Search for the biaxial strain in the (110) plane that gives Cu (fcc) a target density

The question is at which biaxial strain in the (110) plane the density of Cu (fcc) reaches 8.54 g/cm³, within 0.03 g/cm³. Calculations with PBE in Quantum ESPRESSO 7.5 answer it. The set of accessible settings is limited to -3, -1.5, 0, +1.5 and +3 %.

The first setting is 0 %. It yields 8.90 g/cm³.

The current value is too high. It is known that stretching a crystal usually lowers its density. The next setting is chosen on that basis. The run uses +3 %. It gives 8.56 g/cm³.

The tolerance is met. The search concludes with two runs in total.